This search covers 10 crystals that contain oxygen. The target minimum direct gap is 0.999 eV, with a tolerance of 0.070 eV. One candidate at a time is calculated with PBE+U, using GPAW. All structures had already been relaxed with PBE. This is a different method from the one used for the values. Before the search, the mean atomic mass is known for all candidates. Here are the values.

```
candidate     structure  mean atomic mass (u)
Be3CdO4            Amm2                 25.43
AlGaCu2O4         P-3m1                 35.97
TiMn2SnO6            R3                 37.24
InCu7O4            P2/m                 51.97
ScAlCu2O4         P-3m1                 32.88
Li2Pt4BiAsO8       P4mm                 75.38
CrFeO3              R32                 31.17
TaNbAg2O6            R3                 58.56
K3LiCr2O8         P-3m1                 25.44
Rb3K3Cu2O2        P-4m2                 53.28
```

For crystals that contain oxygen, earlier results link mean atomic mass and minimum direct gap. When the mean atomic mass is higher, the minimum direct gap is mostly smaller. This guides the search. The search begins with Be3CdO4, which gives 2.293 eV. The value is too high. We therefore choose a crystal with a higher mean atomic mass. That crystal is InCu7O4, with 51.97 u. It gives 0.984 eV. This is within the tolerance of the target. This crystal is the one we were looking for.